CaAgAs (P-62m): adjusting share of As replaced by P to reach a required volume per atom

We seek the share of As replaced by P for which the calculated volume per atom of CaAgAs (P-62m) equals 20.822 Å³ within 0.080 Å³. All runs use MACE-MPA-0+D3(BJ) in MACE. Runs can be carried out at 0, 33.3, 66.7 and 100 %, and at no other setting.

The search starts at 66.7 %. The result there is 19.808 Å³. The value is too low. To learn which way it moves, a second run is made at 33.3 %, and the result is 20.291 Å³. The change was in the right direction but too small. Going on to 0 % gives 20.796 Å³. The answer is therefore 0 %, which gives 20.796 Å³. The search required three runs.